Exercise: which of 9 crystals that contain magnesium has a minimum direct gap of 4.5 eV, within 0.1 eV? The minimum direct gap is calculated with G0W0@LDA in ABINIT 10.8.3, one candidate at a time. All structures were first relaxed. This was done with PBE+D3(BJ).

The mean atomic mass is known in advance for each crystal. Here are the values.

```
candidate         mean atomic mass (u)
MgHgBr4 (P-4m2)                   90.8
MgZrO3 (P4mm)                     32.7
MgHgCl4 (P-4m2)                   61.1
MgHgI4 (P-4m2)                   122.1
Mg2IBr3 (P3m1)                    69.2
MgTiO3 (P4mm)                     24.0
MgGeO3 (P4mm)                     29.0
MgI2 (CdI2 type)                  92.7
MgH2O2 (P-3m1)                    11.7
```

Among crystals that contain magnesium, a higher mean atomic mass mostly goes with a smaller minimum direct gap. This is known from earlier results, and it guides our choice. First we calculate MgHgCl4. This gives 4.2 eV. The result lies below the target. So we turn to MgGeO3, which has a lower mean atomic mass of 29.0 u. Its value is 4.5 eV. This matches the target of 4.5 eV, so this crystal is the answer.